Tuning the volume per atom of GaInO3 (R-3) through the biaxial strain in the (0001) plane

To find the biaxial strain in the (0001) plane at which GaInO3 (R-3) attains a volume per atom of 11.138 Å³, within 0.009 Å³, we performed a series of PBEsol calculations with VASP 6.6.1. Since runs are possible only at -0.5, 0, +0.5 and +1 %, the answer is restricted to these values.

At 0 %, the initial run gives 11.198 Å³. It is known that stretching a crystal usually gives it more volume. As the current result was too high, this pointed to -0.5 % as the next setting, and the run there gave 11.135 Å³. This is close enough to the target of 11.138 Å³ to fall within the tolerance, which ended the search. An interpolation between the calculated points places the exact value of 11.138 Å³ at approximately -0.476 %.